The aim here is to find the pressure at which GaSbTe2Se (R3m) attains a lattice parameter c of 29.02 Å, to within 0.08 Å. The answer comes from calculations with r2SCAN+D3(BJ), run in VASP. Calculations are available only at the following settings: 0, 1, 2 and 4 GPa.

At 0 GPa, the starting point, the calculation returns 29.58 Å. It is well established that pressure usually shortens the lattice parameters. As the current result was too high, the setting 2 GPa was the sensible next choice, and it returned 28.62 Å. Drawing a straight line through the last two points places the target near 1.2 GPa. The run is made at 1 GPa, the nearest possible setting, and returns 29.01 Å. With this result inside the tolerance, the search is complete after three runs.